## Finding a crystal with a set maximum zone-centre phonon frequency without LO shift among crystals with the cubic perovskite structure

My aim is a crystal among 11 crystals with the cubic perovskite structure with a maximum zone-centre phonon frequency without LO shift of 532 cm⁻¹, give or take 20 cm⁻¹. I run vdW-DF-cx calculations in SIESTA for one candidate after another.

Here are the known values of the volume per atom for the candidates, taken from earlier calculations.

<table>
<tr><th>candidate</th><th>volume per atom (Å³)</th></tr>
<tr><td>SrNbO3</td><td>13.086</td></tr>
<tr><td>SrTiO3</td><td>11.942</td></tr>
<tr><td>CsNbSe3</td><td>27.207</td></tr>
<tr><td>BaTiO3</td><td>12.659</td></tr>
<tr><td>SrHfO3</td><td>13.966</td></tr>
<tr><td>KMgCl3</td><td>25.047</td></tr>
<tr><td>PbTiO3</td><td>12.223</td></tr>
<tr><td>KMgF3</td><td>13.234</td></tr>
<tr><td>KPbCl3</td><td>34.652</td></tr>
<tr><td>KHgCl3</td><td>28.166</td></tr>
<tr><td>LaAuO3</td><td>14.147</td></tr>
</table>

I used a trend from earlier results for crystals with the cubic perovskite structure. Those with a larger volume per atom mostly have a lower maximum zone-centre phonon frequency without LO shift.

I started with BaTiO3. Its maximum zone-centre phonon frequency without LO shift comes out as 471 cm⁻¹. Since the result is too low, I moved to SrTiO3, whose volume per atom is smaller at 11.942 Å³. The result is 541 cm⁻¹. This crystal meets the target of 532 cm⁻¹, and I stopped the search here.